# Tuning the density of HfS2 (CdI2 type) by strain along [0001] under uniaxial stress

This search looks for the strain along [0001] under uniaxial stress at which HfS2 (CdI2 type) has a density of 5.849 g/cm³, within 0.010 g/cm³. Each run uses HSE06+D3 in VASP. Runs are available only at -2, -1, 0, +1 and +2 %.

The first setting is 0 %. It gives 5.907 g/cm³.

So far the result is too high. Because stretching a crystal usually lowers its density, the search moved to +2 %. That run gave 5.796 g/cm³.

From a straight line through the last two runs, the target lies at about +1.0 %. At +1 %, the nearest setting, the result is 5.851 g/cm³.

The target of 5.849 g/cm³ is reached within the tolerance. The search ends here after three runs.